The task: find, among 11 elemental crystals, a crystal whose maximum zone-centre phonon frequency without LO shift is 344.78 cm⁻¹, within 50.00 cm⁻¹. Each candidate gets its own r2SCAN+rVV10 calculation in VASP. Previous calculations supply the mean nearest-neighbour distance for all candidates, which the table shows.

| candidate | structure | mean nearest-neighbour distance (Å) |
|---|---|---|
| Si | diamond | 2.35 |
| Zr | hcp | 3.18 |
| Sn | diamond | 2.83 |
| As | R-3m | 2.52 |
| Yb | hcp | 3.79 |
| C | diamond | 1.54 |
| Be | hcp | 2.21 |
| C | R-3m | 1.42 |
| Ge | diamond | 2.45 |
| Fe | hcp | 2.38 |
| Te | P3_121 | 2.86 |

For elemental crystals, earlier results link a larger mean nearest-neighbour distance to a lower maximum zone-centre phonon frequency without LO shift in most cases. We let this steer the search.

The first candidate is As. It gives 261.04 cm⁻¹. The result falls short, so we pick Fe, whose mean nearest-neighbour distance is smaller at 2.38 Å. We obtain 344.47 cm⁻¹. That value matches the target, 344.78 cm⁻¹, and the search ends after two runs.